Let us find the pressure at which WMoS4 (P-6m2) reaches a band gap of 0.743 eV, to within 0.005 eV. We try settings one at a time, calculating each with PySCF at the PBEsol level. A relaxation with PBE+D3(BJ) provided the crystal structures for these calculations. Only the settings 0, 0.5, 1 and 1.5 GPa are open to us, so we work with these.

At 0 GPa, the first calculation gives 0.779 eV. We began at one end of the range and got a value above the target. The search can only continue in one direction now. Trying 1 GPa gives 0.705 eV. From the last two results, a straight line suggests about 0.49 GPa. So we try 0.5 GPa, the nearest available setting. The result is 0.740 eV. That is close enough to the target of 0.743 eV, and we can stop.

The table below lists every run described above, in the order in which it was made.

| pressure (GPa) | band gap (eV) |
|---|---|
| 0 | 0.779 |
| 1 | 0.705 |
| 0.5 | 0.740 |